Setting the pressure to reach a wanted elastic constant C11 for ZnO (rock salt)

The task: find the pressure at which ZnO (rock salt) has an elastic constant C11 of 259 GPa, give or take 5 GPa. Each trial is a PBEsol calculation run in VASP 6.6.1. Keep in mind that results can be obtained for 0, 3, 6 and 12 GPa only, so those are the settings we can check.

Run one is at 3 GPa and yields 282 GPa. The value is above the target, but a single run does not show the direction. A second run at 12 GPa gives 356 GPa. Drawing a straight line through the last two points, we expect the target near 0.2 GPa. We run the closest setting, 0 GPa, and get 257 GPa. This is within the tolerance, so the search ends here.